This search looks for the pressure that brings the volume per atom of GaInTe2 (I4/mcm) to 29.536 Å³. A deviation of up to 0.200 Å³ is accepted. All runs use HSE06 in VASP 6.6.1. The set of possible settings was limited to 0, 1, 2 and 4 GPa.

At 0 GPa, the calculation yields 30.686 Å³. The value obtained so far is too high. Since pressure lowers the volume per atom, the search moves to 1 GPa. This run gives 29.488 Å³. The search stops here. The setting 1 GPa yields 29.488 Å³, meeting the target after two runs. The exact target of 29.536 Å³ would lie at roughly 0.96 GPa, by interpolation between the runs.